# Finding the strain along a shortest lattice vector under uniaxial stress that gives MgGeSn2O4 (single layer) the wanted effective hole mass

At what strain along a shortest lattice vector under uniaxial stress does MgGeSn2O4 (single layer) reach an effective hole mass of 3.8 mₑ, within 0.1 mₑ? To find out, I run calculations with PBEsol in the unnamed plane-wave code. Runs are possible only at the following settings: -0.8, 0, +0.8 and +1.6 %.

The run at 0 % comes out at 4.3 mₑ. This is above the target. To see how the value responds, I run at +0.8 % as well and get 4.0 mₑ. A linear estimate from the last two points puts the target near +1.33 %. I run at +1.6 %, the closest setting, and get 3.8 mₑ. The target of 3.8 mₑ is now met within the tolerance, so the search ends after three runs.